To find which of 9 crystals that contain bismuth reaches a minimum direct gap of 1.880 eV (within 0.090 eV), I calculated candidates one after the other using r2SCAN+rVV10 in VASP 6.6.1. For the geometries, I used structures relaxed with rev-vdW-DF2. For guidance I had the mean atomic mass of all candidates already, as in this table.

```
candidate          mean atomic mass (u)
Sr2Bi2Se5 (P-3m1)                   110
Ba2TaBiO6 (Pmm2)                     76
TaPb2BiO6 (Pmm2)                     90
Ca2TaBiO6 (Pmm2)                     57
Ge2BiSb3Te8 (Pm)                    124
BiSb3Te4Se2 (R3m)                   124
Sr2TaBiO6 (Pmm2)                     66
PbBi2Se4 (R-3m)                     134
Bi2SO2 (R3m)                         96
```

The guide here was a trend from earlier results for crystals that contain bismuth, in which a higher mean atomic mass mostly comes with a smaller minimum direct gap.

1. Starting with PbBi2Se4, I got a minimum direct gap of 0.576 eV.
2. To bring the value up, I chose TaPb2BiO6, with a lower mean atomic mass of 90 u, and it gave 1.835 eV.

That puts it within the tolerance, so I stopped the search with this crystal.